What we want is the strain along [010] under uniaxial stress at which Ta2O5 (Pmmn) has a mean nearest-neighbour distance of 1.9095 Å, give or take 0.0007 Å. To find it, we run PBE calculations in SIESTA. Here the choice is fixed in advance: a run is possible at -1.5, -0.75, 0 and +0.75 % and at no other setting.

The first run, at -0.75 %, gives 1.9136 Å. With the value too high, and given that stretching a crystal usually moves its atoms apart, the next setting to try is -1.5 %. It gives 1.9091 Å. So we are within the tolerance of the target and can stop here. Between the runs, an interpolation puts exactly 1.9095 Å at about -1.433 %.